Among 12 crystals that contain nitrogen, one with a band gap of 3.164 eV, within 0.100 eV, was to be found. Candidates were calculated one at a time with PBE0@PBE in GPAW 26.7.0. All structures used here had first been relaxed with rev-vdW-DF2.

The mean atomic mass is already known for every candidate and is listed below:

| candidate | structure | mean atomic mass (u) |
|---|---|---|
| AlB2N3 | Amm2 | 15.10 |
| HgPI2N | Amm2 | 99.87 |
| In3B5N8 | Pmm2 | 31.91 |
| B8SbN7 | Fmm2 | 19.14 |
| AlPN2 | C2/m | 21.49 |
| HgSbI2N | Amm2 | 118.03 |
| InB2N3 | Fmm2 | 29.74 |
| GaN | P6_3/mmc | 41.87 |
| B8PN7 | Fmm2 | 13.47 |
| B2AsN | P-6m2 | 27.64 |
| AlBN2 | Pmmn | 16.45 |
| InB7N8 | Amm2 | 18.91 |

The candidates were chosen with the help of earlier results for crystals that contain nitrogen, in which a higher mean atomic mass mostly goes together with a smaller band gap. For In3B5N8, the first candidate, the band gap came out as 2.225 eV. Too low, so the search moved to a lower mean atomic mass, choosing B8PN7 at 13.47 u. It gave 3.611 eV. The last two results, joined by a straight line, reach the target at a mean atomic mass of about 19.42 u. The candidate nearest to this, B8SbN7 (19.14 u), gave 2.349 eV. To bring the result up, AlB2N3 was taken next, as its mean atomic mass of 15.10 u is lower. It gave 5.194 eV. The result exceeded the target, and InB7N8, whose mean atomic mass was 18.91 u, was chosen for its higher mean atomic mass. It gave 3.075 eV. This agrees with the target of 3.164 eV within the tolerance, and the search was concluded with this crystal. In total, five runs were made.